We determine the pressure at which the lattice parameter a of InTe (rock salt) reaches 6.05 Å, within 0.01 Å, using PBEsol calculations in VASP. Calculations are available only at 0, 1.5, 3 and 6 GPa.

The first run, at 0 GPa, gives 6.16 Å. The value so far is too high. Since pressure usually shortens the lattice parameters, the next run used 1.5 GPa, which gave 6.10 Å. A straight line through the two most recent points meets the target near 2.7 GPa. The run at 3 GPa, the nearest possible setting, yields 6.05 Å. This result lies within the tolerance, which ends the search after three runs.